Find, among 14 crystals that contain selenium, one with a longitudinal speed of sound of 3.010 km/s within 0.100 km/s. Each candidate is calculated in turn with MACE-MPA-0+D3(BJ) in MACE.

Below, mean nearest-neighbour distance for each candidate, taken from earlier calculations.

```
candidate,structure,mean nearest-neighbour distance (Å)
La4SeSO12,C2,1.9360
ZnHgSe2,P3m1,2.5379
MgSe,zinc blende,2.5687
ZnSe,wurtzite,2.4597
ZrSiSe,P4/nmm,2.6796
In2SeS,Pmn2_1,2.5960
In3Sb3Te4SeS4,Cm,2.7475
CuAgSe,Cmcm,2.4479
InSb3Te4Se2,Cm,2.8847
MgCd4Te2Se3,R3m,2.6890
In3Sb3Te5SeS3,Cm,2.7773
HgCdSe2,Cm,2.6647
Hg7Te5SeS,Cm,2.7311
Al2GaInSe6,R3,2.5321
```

Use the trend found earlier for crystals that contain selenium: a larger mean nearest-neighbour distance mostly means a lower longitudinal speed of sound.

The first candidate is In3Sb3Te5SeS3, with a longitudinal speed of sound of 2.826 km/s. This is too low, so a crystal with a smaller mean nearest-neighbour distance comes next: In3Sb3Te4SeS4, with a mean nearest-neighbour distance of 2.7475 Å. It gives 2.838 km/s. To bring the value up, we choose a smaller mean nearest-neighbour distance. Hg7Te5SeS has 2.7311 Å and gives 2.653 km/s. Hg7Te5SeS goes the wrong way, contrary to the rule of thumb. So mean nearest-neighbour distance is not the whole story. We go on. Since the value is too low, HgCdSe2 follows, its mean nearest-neighbour distance being smaller at 2.6647 Å. It yields 2.936 km/s. So HgCdSe2 is the crystal sought: 2.936 km/s, found after four runs.